## A target elastic constant C12 among crystals of space group Pm-3m

Here we have 14 crystals of space group Pm-3m, and we want the one whose elastic constant C12 is 37.4 GPa, give or take 4.0 GPa. The elastic constant C12 of each candidate gets calculated with PET-OMAD-S in UPET 0.3.1, one after the other. Earlier calculations have the volume per atom for all the candidates, listed below.

```json
[
  {"candidate": "GaCu3N", "volume per atom (Å³)": 12.0},
  {"candidate": "Sc3GaN4", "volume per atom (Å³)": 10.8},
  {"candidate": "Sc3InN", "volume per atom (Å³)": 17.2},
  {"candidate": "Sc3AlN4", "volume per atom (Å³)": 10.6},
  {"candidate": "Sc3PbB", "volume per atom (Å³)": 19.8},
  {"candidate": "Sr3SbN", "volume per atom (Å³)": 27.0},
  {"candidate": "Sb", "volume per atom (Å³)": 28.7},
  {"candidate": "NbO", "volume per atom (Å³)": 12.3},
  {"candidate": "Ti3CdC", "volume per atom (Å³)": 14.7},
  {"candidate": "Ti3InN4", "volume per atom (Å³)": 10.2},
  {"candidate": "YGa3N4", "volume per atom (Å³)": 11.0},
  {"candidate": "Sc3PbC", "volume per atom (Å³)": 18.3},
  {"candidate": "Sc3SnC", "volume per atom (Å³)": 18.0},
  {"candidate": "Sc3InN4", "volume per atom (Å³)": 11.5}
]
```

Going by earlier results for crystals of space group Pm-3m, those whose volume per atom is larger mostly have an elastic constant C12 that is lower. That steers the next pick.

1. We start with Sb, whose elastic constant C12 comes out as 20.4 GPa.
2. Below the target. Next is Sr3SbN, whose volume per atom is smaller at 27.0 Å³, giving 18.3 GPa.
3. Here the rule of thumb fails, since Sr3SbN ends up further from the target, so something besides the volume per atom plays a part. Since the result is too low, the next candidate has a smaller volume per atom. Sc3PbB, with 19.8 Å³, gives 24.2 GPa.
4. This undershoots. The search turns to Sc3SnC, whose volume per atom is smaller at 18.0 Å³. The result is 39.0 GPa.

That matches 37.4 GPa, so the search ends here after four runs.